I wanted to find the strain along [001] under uniaxial stress at which FeNi3 (Cu3Au type) has a mean nearest-neighbour distance of 2.4535 Å, give or take 0.0006 Å, and used PBEsol in Quantum ESPRESSO to get there. Runs are only possible at 0, +0.5, +1 and +1.5 %, so I'll stick to those.

First I tried 0 %. That gives 2.4660 Å.
With the first run placed at one end of the range of settings and its result too high, all remaining candidates lie on a single side. Among them, +1 % comes next, and it gives 2.4574 Å.
Linearly, the last two runs point to about +1.45 %. I used +1.5 %, the nearest available setting, which comes out at 2.4533 Å.
This is close enough to 2.4535 Å, so no further runs were needed.